This section searches 9 crystals that contain niobium for one with a density of states near the Fermi level of 1.319 states/eV per atom to within 0.040 states/eV per atom, calculating the density of states near the Fermi level of each candidate in turn with PBE in Elk. The crystal structures were relaxed beforehand with r2SCAN. The following table gives the mean atomic mass, known beforehand, for every candidate.

<table>
<tr><th>candidate</th><th>structure</th><th>mean atomic mass (u)</th></tr>
<tr><td>Nb3Sn</td><td>Pm-3n</td><td>99</td></tr>
<tr><td>Nb3Si</td><td>Pm-3n</td><td>77</td></tr>
<tr><td>Zr3NbN4</td><td>Pm-3m</td><td>53</td></tr>
<tr><td>TaNbGe2</td><td>P-6m2</td><td>105</td></tr>
<tr><td>ZrNbCN</td><td>P4/mmm</td><td>53</td></tr>
<tr><td>TaNbCN</td><td>P4/mmm</td><td>75</td></tr>
<tr><td>NbHg</td><td>Pmma</td><td>147</td></tr>
<tr><td>Nb3Ge</td><td>Pm-3n</td><td>88</td></tr>
<tr><td>TaNb3C4</td><td>Pmmm</td><td>63</td></tr>
</table>

The selection uses a trend seen in earlier results for crystals that contain niobium: a higher mean atomic mass mostly comes with a higher density of states near the Fermi level.

Nb3Sn is taken first. Result: 1.472 states/eV per atom. Too high. Moving to a lower mean atomic mass, Nb3Ge (88 u) is calculated next and gives 1.412 states/eV per atom. By a linear estimate, the target corresponds to a mean atomic mass of roughly 71 u. Of those left, TaNbCN, at 75 u, is the closest and yields 0.410 states/eV per atom. A straight line through the last two results puts the target at a mean atomic mass of about 87 u. Of the remaining candidates, Nb3Si comes nearest (77 u). It gives 1.331 states/eV per atom. This is within the tolerance of the target, so this crystal is the one sought.